The goal is a strain normal to the plane of 0.362 % for FeSbAs (Pmn2_1), with a tolerance of 0.030 %. We vary the biaxial strain in the (001) plane and calculate each case with PBE in VASP. The available settings are limited to -1, -0.5, +0.5 and +1 %. Other settings cannot be computed.

Our first run is at +1 %. It yields -0.332 %.

Here the result is too low. Since a crystal that is stretched in a plane usually gets thinner across it, we can tell where to look rather than guess. The next run uses +0.5 %, and it yields -0.167 %.

A straight line through the last two runs reaches the target at about -1.10 %. The nearest available setting is -1 %, which gives 0.344 %.

We are now within the tolerance, and the search is complete.